The task is to find the biaxial strain in the (001) plane at which B3AsN2 (I-4m2) has a minimum direct gap of 0.771 eV, give or take 0.010 eV. We use PBEsol in VASP 6.6.1 and try one setting after another. Only -1.6, -0.8, 0, +0.8 and +1.6 % are available as settings for the runs, and any answer must be chosen from among them.

A first run at 0 % gives us 0.828 eV.

This is too high, but from a single run we cannot yet tell which way to go, so we make a second run at -0.8 %. It gives 0.772 eV.

The result lies within the tolerance, which means the search is finished. Reaching 0.771 eV took two runs.